Our target is a density of 6.163 g/cm³, with a tolerance of 0.100 g/cm³, somewhere among 14 crystals of space group P-4m2 that contain selenium. We calculate the candidates one by one with SevenNet-0 in SevenNet 0.13.0.

The table below lists the mean atomic mass of each candidate, which is already known.

| candidate | mean atomic mass (u) |
|---|---|
| MgCdSe2 | 74 |
| Cd2TeSe | 108 |
| Zr2HfTiSe8 | 87 |
| Al3AuAs2Se2 | 73 |
| Be2SeS | 32 |
| Li2TaSe2 | 71 |
| Cd2SeS | 84 |
| Hg2SeS | 128 |
| HfSiSe4 | 87 |
| HfSnSe4 | 102 |
| ZrTiSe4 | 76 |
| GaAgSe2 | 84 |
| Zr3HfSe8 | 90 |
| Li2NbSe2 | 53 |

The search is guided by a trend seen in earlier results for crystals of space group P-4m2 that contain selenium. Those with a higher mean atomic mass mostly also have a higher density.

Our first calculation, for Al3AuAs2Se2, gives a density of 5.003 g/cm³. That is too low, so the next candidate has a higher mean atomic mass: Zr3HfSe8, with 90 u. It gives 6.311 g/cm³. Too high, so we choose a lower mean atomic mass. The next candidate is Zr2HfTiSe8 (87 u), which gives 6.199 g/cm³. This is the crystal the search was looking for.